To find the biaxial strain in the (001) plane giving Mn2CoNi (Pmmm) a maximum atomic spin moment of 2.15 μB (tolerance 0.01 μB), a series of AM05 calculations was run in VASP. The input structures were relaxed with PBEsol prior to this work. Settings other than -2, -1, 0, +1 and +2 % cannot be run.

The search starts at -2 %, with a result of 2.02 μB. Run 1 was made at an extreme setting. Its result falls short of the target, which leaves the settings on one side as the only candidates. -1 % follows and yields 2.08 μB. A linear estimate from the last two points puts the target near +0.2 %. The run at 0 %, the closest available setting, gives 2.15 μB. The target is reached at 0 % (2.15 μB), after three runs.

The table below gives the complete sequence of runs.

```
strain (%)	max. spin moment of an atom (μB)
-2	2.02
-1	2.08
0	2.15
```